On finding a specified bulk modulus among crystals of space group Pm-3m

This section searches 10 crystals of space group Pm-3m for a bulk modulus of 92.2 GPa within 7.0 GPa, calculating one candidate at a time with PBE in VASP 6.6.1. The following table lists the candidates together with their volume per atom, taken from earlier calculations.

```
candidate  volume per atom (Å³)
ZnCd3N                    19.92
BaCd3O4                   16.08
Pb4SeS3                   27.93
BaSr3F8                   17.65
Y4PN3                     16.92
Cd3PbSe4                  25.27
Ge                        19.92
HgRu3C                    13.84
Ti3GaN4                    9.77
Ba3CaH8                   18.97
```

Earlier results for crystals of space group Pm-3m show that those with a larger volume per atom mostly have a lower bulk modulus. This guides the choice of the next candidate. Starting with Cd3PbSe4, one obtains 55.1 GPa. Too low a result calls for a smaller volume per atom. The candidate ZnCd3N, at 19.92 Å³, gives 60.2 GPa. The result falls short of the target. The next candidate is therefore BaSr3F8, whose volume per atom is smaller at 17.65 Å³. Its result is 62.3 GPa. Since the value is too low, the search moves to a smaller volume per atom and takes BaCd3O4 (16.08 Å³), which yields 96.2 GPa. This crystal is therefore the one sought, and the search ends.